Screening of crystals of space group R-3m that contain palladium by basal-plane Drude plasma energy

Using PBEsol in GPAW, the basal-plane Drude plasma energy of 8 crystals of space group R-3m that contain palladium is calculated one candidate at a time until one lies within 0.100 eV of 6.988 eV.

The following table gives each candidate with its volume per atom, taken from earlier calculations.

| candidate | volume per atom (Å³) |
|---|---|
| AgPd | 15.50 |
| CuPd | 13.19 |
| PdRh | 14.09 |
| PdRhO2 | 11.97 |
| AuPd | 15.92 |
| PdPt | 14.77 |
| CoPdO2 | 10.16 |
| PdRuO2 | 11.18 |

The choice is guided by earlier results for crystals of space group R-3m that contain palladium, in which a larger volume per atom mostly coincides with a higher basal-plane Drude plasma energy. A first calculation for PdRh gives 7.627 eV. This lies above the target. With its smaller volume per atom of 11.97 Å³, PdRhO2 is calculated next and gives 3.914 eV. Joining the last two results by a straight line gives about 13.73 Å³ as the volume per atom for the target. CuPd, with 13.19 Å³, is nearest among those left and gives 7.024 eV. The crystal matches the target value 6.988 eV within the tolerance, which ends the search.